Here the question is at which biaxial strain in the (100) plane the maximum zone-centre phonon frequency without LO shift of B3P2N (Imm2) comes to 970.19 cm⁻¹ (within 5.00 cm⁻¹). Calculations with PBEsol in VASP 6.6.1 provide the answer. Runs are available at 0, +1, +2 and +3 % and at no other settings.

A first run at +3 % returns 880.97 cm⁻¹.

Because the first run was already at a limit of the range and came out too low, the remaining choices all fall on one side. +1 % was next in line and produced 941.98 cm⁻¹.

From a straight line through the last pair of results, the target should be reached near +0.1 %. The nearest setting available to us is 0 %, and it yields 972.57 cm⁻¹.

This meets the target of 970.19 cm⁻¹ within the tolerance, which concludes the search.